Strain along [100] under uniaxial stress required for a target volume per atom in SiGeO4 (C2)

Calculations with SevenNet-l3i5 in SevenNet determine the strain along [100] under uniaxial stress at which SiGeO4 (C2) has a volume per atom of 16.31 Å³, to within 0.03 Å³. Runs are available only at -1.2, 0, +1.2 and +2.4 %.

Run 1 at +1.2 % yields 16.48 Å³.
The result so far is too high, and stretching a crystal usually gives it more volume. This points to 0 %, which gives 16.36 Å³.
Not far enough yet. Continuing in the same direction to -1.2 %: 16.23 Å³.
The search stops with no accepted setting. The results for -1.2 % and 0 %, which are neighbouring settings, enclose the target of 16.31 Å³, but both miss the tolerance. 0 % gives the nearest value, 16.36 Å³. A linear estimate places the target near -0.5 %.